**Screening crystals that contain oxygen for a target longitudinal speed of sound**

The target is a longitudinal speed of sound of 4.3 km/s ± 0.1 km/s. Among 10 crystals that contain oxygen, candidates are calculated one by one using PET-MAD-S 1.6 (UPET 0.3.1). From earlier calculations, the candidates have the following volumes per atom:

<table>
<tr><th>candidate</th><th>structure</th><th>volume per atom (Å³)</th></tr>
<tr><td>LuNb4AgO12</td><td>P-1</td><td>17.31</td></tr>
<tr><td>CaMoO3</td><td>cubic perovskite</td><td>12.11</td></tr>
<tr><td>Na2TiCrO6</td><td>P4/mmm</td><td>10.62</td></tr>
<tr><td>Sr3V2O8</td><td>R-3m</td><td>14.04</td></tr>
<tr><td>Sr2LuVO6</td><td>P4/mmm</td><td>13.12</td></tr>
<tr><td>Ba2LaTaO6</td><td>Fm-3m</td><td>16.36</td></tr>
<tr><td>Ni2SO</td><td>P4/mmm</td><td>10.85</td></tr>
<tr><td>Cd2Sb2O7</td><td>C2/m</td><td>15.60</td></tr>
<tr><td>TaNbW2S5O3</td><td>Cm</td><td>15.97</td></tr>
<tr><td>SrWO4</td><td>I4_1/amd</td><td>16.93</td></tr>
</table>

Among crystals that contain oxygen, previous calculations indicate that those with a larger volume per atom mostly have a lower longitudinal speed of sound, which is used to select the next candidate.

For Sr3V2O8, the first candidate, the calculated longitudinal speed of sound is 5.6 km/s. The next candidate, Ba2LaTaO6, has a larger volume per atom of 16.36 Å³, chosen because the last result was too high. Its result is 5.2 km/s. This is above the target, so the next candidate has a larger volume per atom: LuNb4AgO12, with a volume per atom of 17.31 Å³. It gives 4.3 km/s. This crystal is therefore identified as the one sought, and no further candidates are examined.